# Finding the share of In replaced by Ga that gives In4SbP3 (P-43m) a chosen volume per atom

For In4SbP3 (P-43m), I searched for the share of In replaced by Ga that gives a volume per atom of 27.4 Å³ within 0.3 Å³, using calculations with MACE-MPA-0 in MACE 0.3.16. Runs were possible only at 0, 25, 50, 75 and 100 %, so I had to choose from these values.

At 50 %, where I began, the value came out as 25.8 Å³.

The value was below the target, but with only one run I did not know in which direction to change the setting. I therefore tried 75 % next and got 24.4 Å³.

Using the last two runs for a linear estimate, I expected the target at roughly 21 %. At 25 %, the closest setting I had, the result was 27.3 Å³.

Since this lies within the tolerance, I took it as the final result and stopped.